The task is to find the share of Ga replaced by Al that brings the lattice parameter b of Ga2PN (Cm) to 5.9553 Å, within 0.0050 Å. Calculations with HSE06 in VASP answer it. At present the workflow accepts just the settings 0, 37.5, 62.5, 87.5 and 100 %.

We start at 0 % and get 6.0624 Å. At the outermost setting the first run gives a value that is too high. The remaining candidates all lie on one side, and the next run, with 62.5 %, gives 6.0272 Å. Still short of the target, we push further to 100 %, which gives 5.9572 Å. This lies within the tolerance, and the search closes after three runs.